## Finding a crystal with a given bulk modulus among crystals that contain titanium

Using PET-OMAD-S in UPET, we calculate the bulk modulus of 9 crystals that contain titanium one at a time until we find one that reaches 133.3 GPa within 5.0 GPa.

The following table summarises the formation energy for all candidates, as obtained in earlier calculations.

| candidate | formation energy (eV/atom) |
|---|---|
| ZrHfTiN3 (Imm2) | -1.927 |
| Ti2NbVPdSi3 (Pmmm) | -0.549 |
| Ti2VCN2 (Imm2) | -1.437 |
| Ti3AlB (Pm-3m) | -0.399 |
| ZrTi4N5 (R-3m) | -1.938 |
| Ti2SiGe (Immm) | -0.575 |
| Ti2Al2RhRu3 (P4/mmm) | -0.776 |
| Sc2TiB6 (R-3m) | -0.971 |
| Ti3GaC2 (P6_3/mmc) | -0.891 |

Earlier results for crystals that contain titanium show that those with a higher formation energy mostly have a lower bulk modulus, and this guides our choice among the candidates.

Beginning with Ti3GaC2, we find a bulk modulus of 157.2 GPa.

This is too high, so a crystal with a higher formation energy is chosen next: Ti2NbVPdSi3, with a formation energy of -0.549 eV/atom. It gives 165.0 GPa.

Against the rule of thumb, the result for Ti2NbVPdSi3 moved away from the target, so the formation energy alone does not settle the matter. We proceed with the next step. As the last result is too high, we pick Ti3AlB, whose formation energy of -0.399 eV/atom is higher, and find 129.9 GPa.

This crystal thus meets the target of 133.3 GPa within the tolerance, and the search is complete after three runs.